At which biaxial strain in the (0001) plane does the volume per atom of Ga2InP3 (P3m1) come to 21.242 Å³, within 0.050 Å³? Runs with PET-OMAD-S in UPET were made to find out. Runs were possible only at the following settings: -2.25, -1.5, -0.75 and 0 %.

The search began at 0 %, which gave 21.853 Å³.
The next setting, −0.75 %, was chosen on the side indicated by the fact that stretching a crystal usually gives it more volume, as the value so far was too high. It gave 21.615 Å³.
From the last two runs, a linear estimate pointed to about −1.93 %. At −2.25 %, the nearest setting available, the result was 21.144 Å³.
Since the target fell between the runs at −2.25 % and −0.75 %, −1.5 % was tried next and gave 21.379 Å³.
No setting met the tolerance. The target of 21.242 Å³ lay between the results for the neighbouring settings −2.25 % and −1.5 %, but neither was close enough. The closer of the two was −2.25 %, with 21.144 Å³. A straight line between the two results reached the target at about −1.94 %.

The following table lists the runs in the order they were made.

| strain (%) | volume per atom (Å³) |
|---|---|
| 0 | 21.853 |
| −0.75 | 21.615 |
| −2.25 | 21.144 |
| −1.5 | 21.379 |